The question is at which biaxial strain in its plane the band gap of HfSeO (single layer) reaches 2.10 eV, within 0.02 eV. We answer it with HSE06@PBE calculations in GPAW 26.7.0. We took the structures as relaxed with PBEsol and then ran the calculations on them. Runs exist for 0, +0.5, +1 and +2 %. Those are the only settings we can pick from.

Our first setting is 0 %, and it gives 1.93 eV. So the opening run was at the edge of the range, and it gave too low a value. There is no room to go further out, which means every remaining candidate is on one side. We take +1 % next and get 2.10 eV. That meets the target of 2.10 eV within the tolerance. The search took two runs in total.